The task is to find a crystal with a Debye temperature of 480.25 K, within 10.00 K. There are 9 crystals of space group Cm that contain tin to choose from. We calculate them one by one with PBEsol in the unnamed plane-wave code. We start from the mean atomic mass, which is known for all candidates:

| candidate | mean atomic mass (u) |
|---|---|
| WSnO5 | 54.6 |
| Sc2TiSnO7 | 33.5 |
| Sc2SiSnO7 | 31.7 |
| Si8SnC3 | 31.6 |
| CdCu2SnSeS3 | 66.7 |
| Ge2SnTe2Se | 99.7 |
| ZnAg2SnSe3S | 83.6 |
| Si9Ge2Sn | 43.1 |
| Ge3Sn3Te3Se2S | 95.6 |

Earlier results hold a useful hint for crystals of space group Cm that contain tin. Those with a higher mean atomic mass tend to have a lower Debye temperature. So the mean atomic mass guides the search.

First we calculate Ge3Sn3Te3Se2S. Its Debye temperature is 241.18 K. The result is too low. A crystal with a lower mean atomic mass should help. We choose Si9Ge2Sn, at 43.1 u, and get 482.12 K. This is the crystal we want. It took two runs to find it.